The strain along [100] under uniaxial stress needed for a chosen minimum direct gap in Rb4SiO4 (P-1)

Target: a minimum direct gap of 2.81 eV for Rb4SiO4 (P-1), with a tolerance of 0.01 eV. We vary the strain along [100] under uniaxial stress and calculate each case with PBEsol in GPAW. Only -3, -2, -1 and 0 % are possible settings for a run here.

At 0 % the result is 2.79 eV.

The first run used a setting at the end of the range. Its result was too low. Only settings on one side remain. The next run uses -1 %. It gives 2.81 eV.

The search ends at -1 % with 2.81 eV, after two runs.